### Search over biaxial strain in the (100) plane for a chosen strain normal to the plane of ZrHfO4 (Pc)

This search looks for the biaxial strain in the (100) plane at which the strain normal to the plane of ZrHfO4 (Pc) equals 1.425 % within 0.100 %. Each run is a PBEsol calculation in SIESTA 5.4.2. Runs are possible at -2, -1, +1 and +2 %, and at no settings outside this list.

At +1 %, the first calculation yields -0.764 %. At this point the result was too low. It is known that a crystal that is stretched in a plane usually gets thinner across it, so the next run used -1 % and gave 0.694 %. A linear estimate from the last two runs puts the target near -2.0 %, so I run at -2 %, the closest setting available. It gives 1.386 %. This result is close enough to the target of 1.425 %, and I end the search after three runs.